For K4ZnP2 (R-3m), which biaxial strain in the (0001) plane brings the volume per atom to 34.28 Å³, within 0.04 Å³? We calculate it with CHGNet 0.3.0, using the chgnet package. The settings we can actually compute are -0.5, 0, +0.5 and +1 %, and no others.

Starting from +0.5 %, we obtain 34.04 Å³.

So far the result is too low. The physics helps here: stretching a crystal usually gives it more volume. Following that, we run +1 % and obtain 34.29 Å³. This is close enough to 34.28 Å³, within the tolerance. The search ends after two runs.